Of 8 crystals of the CsCl type that contain aluminium, one with a Grüneisen parameter of 1.457, within 0.020, is sought. Each candidate is calculated in turn with PET-OMAD-S in UPET.

Earlier calculations give the following values of bulk modulus for the candidates.

```
candidate  bulk modulus (GPa)
AlNi                   155.64
AlRu                   204.68
AlIr                   227.06
YAl                     60.57
AlOs                   236.72
ScAl                    74.36
AlRh                   190.30
AlCo                   180.03
```

Among crystals of the CsCl type that contain aluminium, a higher bulk modulus has mostly gone with a larger Grüneisen parameter in earlier results. The choice of candidate follows this trend. Starting with AlOs, the Grüneisen parameter comes out as 1.902. Above the target, so the choice moves to a lower bulk modulus. ScAl (74.36 GPa) gives 1.508. Since the last result is too high, the next candidate has a lower bulk modulus: YAl, at 60.57 GPa, giving 1.448. The result matches the target 1.457, so this is the crystal looked for. The search stops after three runs.